The task: among 10 crystals of space group Cm, find one whose minimum optical phonon frequency is 122.3 cm⁻¹, within 3.0 cm⁻¹. We run PET-OMat-S in UPET 0.3.1 for one crystal at a time. Earlier calculations give the bulk modulus of each candidate. Here they are.

| candidate | bulk modulus (GPa) |
|---|---|
| Si4PbC5 | 176.7 |
| TaAl6Cu2Mo2 | 136.7 |
| Hf4TeSe2S5 | 41.9 |
| AlGa2As3 | 61.9 |
| TiNbSiGe | 127.8 |
| In4SbP3 | 49.9 |
| Zn6TeSe3S2 | 56.4 |
| Al3Ga3Bi2SbAs3 | 48.8 |
| Si7Ge8C | 77.2 |
| AlB5P2N4 | 111.7 |

Earlier results give us a rule of thumb for crystals of space group Cm. When the bulk modulus is higher, the minimum optical phonon frequency is mostly higher too. This guides which candidate we try.

First up is TiNbSiGe, with a minimum optical phonon frequency of 77.8 cm⁻¹.

That is too low. So next we pick a crystal with a higher bulk modulus: Si4PbC5, at 176.7 GPa. It gives 123.4 cm⁻¹.

It meets the target within the tolerance. We have found our crystal.